## A screen of crystals of space group Imm2 that contain oxygen for a target volume per atom

Our target is a volume per atom of 15.79 Å³, within 0.20 Å³, among 12 crystals of space group Imm2 that contain oxygen. Candidates are calculated one at a time with PBEsol in VASP 6.6.1. Below, the candidates are listed together with their known mean atomic mass.

| candidate | mean atomic mass (u) |
|---|---|
| ZnFe2Co3O8 | 34.4 |
| ScGaCu2O4 | 38.2 |
| ZrHf2TiO8 | 52.0 |
| SiGeSn2O8 | 38.8 |
| Zr3SiO4 | 45.7 |
| ZnSiO3 | 28.3 |
| MgHfAl2O6 | 35.3 |
| BaZrAl2O6 | 37.9 |
| ZrHfSiGeO8 | 41.5 |
| Mg2SnH2O5 | 24.9 |
| Zn2CdSnO4 | 53.2 |
| BaCaNb2O6 | 45.9 |

We are guided by earlier results for crystals of space group Imm2 that contain oxygen, in which a higher mean atomic mass mostly came with a larger volume per atom. The search starts with MgHfAl2O6, which gives 9.47 Å³. The value lies below the target, so we move to ZrHf2TiO8, whose higher mean atomic mass of 52.0 u should help. It gives 11.94 Å³. This is too low, so we turn to a crystal with a higher mean atomic mass: Zn2CdSnO4, whose mean atomic mass is 53.2 u. It gives 15.91 Å³. This is close enough to 15.79 Å³ to satisfy the tolerance, and we take this crystal as the result.